For Si3Ge3N8 (Pm), the biaxial strain in the (001) plane is sought at which the band gap comes to 3.07 eV within 0.03 eV. The runs use PBEsol in VASP. Calculations are available only at the following settings: 0, +0.75, +1.5 and +2.25 %.

Starting at 0 %, the value comes out as 3.27 eV. Because the first setting lay at the limit of the range and the value came out too high, only one side is left to search. The run at +0.75 % gives 3.15 eV. A straight line through the last two runs reaches the target at about +1.25 %. The nearest available setting, +1.5 %, gives 3.01 eV. No available setting meets the target of 3.07 eV. The results for the neighbouring settings +0.75 % and +1.5 % bracket it, but neither lies within the tolerance. The closest is +1.5 %, with 3.01 eV. A straight line between the two results reaches the target at about +1.18 %.